Finding the strain along [110] under uniaxial stress at which CuS (P4_2/mmc) has the desired uniaxial stress

At what strain along [110] under uniaxial stress does the uniaxial stress of CuS (P4_2/mmc) reach 0.05 GPa, within 0.01 GPa? This is determined by calculations with PBE+D4 in CP2K 2026.2. Runs may be made at -3, -1.5, +1.5 and +3 %. No other settings are possible.

A first run is made at +3 %. It gives -0.08 GPa. The first value, obtained at the extreme setting, falls short of the target. Only one side is left open, and the next run, with -1.5 %, gives 0.05 GPa. The target is 0.05 GPa, and this result falls within the tolerance. The search ends after two runs.